This search varies the share of Pd replaced by Au for Pd (fcc) until its shear modulus comes within 0.7 GPa of 26.7 GPa. Each run uses PBEsol in Quantum ESPRESSO. Runs are possible only at 0, 50, 75 and 100 %.

A run at 75 % opens the search with 28.7 GPa. This exceeds the target, but one result cannot say which way to move. A second run at 0 % gives 52.1 GPa. Moving this way takes us away from the target. At 100 %, on the opposite side, we get 25.0 GPa. The search ends without a match. The target of 26.7 GPa lies between the results for 75 % and 100 %, two neighbouring settings, yet both miss by more than the tolerance. 100 % comes closest and gives 25.0 GPa. Linear interpolation puts the target at about 89 %.